Here we search for the biaxial strain in the (001) plane at which the density of VH2 (fluorite) equals 4.77 g/cm³ to within 0.01 g/cm³, using PBE in VASP 6.6.1. The settings we can compute are limited to -1.5, -1, -0.5 and 0 %.

At 0 %, the first run gives 4.71 g/cm³.

So far the result is too low. We know that stretching a crystal usually lowers its density, and that points the search toward -1 %. The run with -1 % gave 4.76 g/cm³.

This meets the target of 4.77 g/cm³ within the tolerance, so no further runs are needed.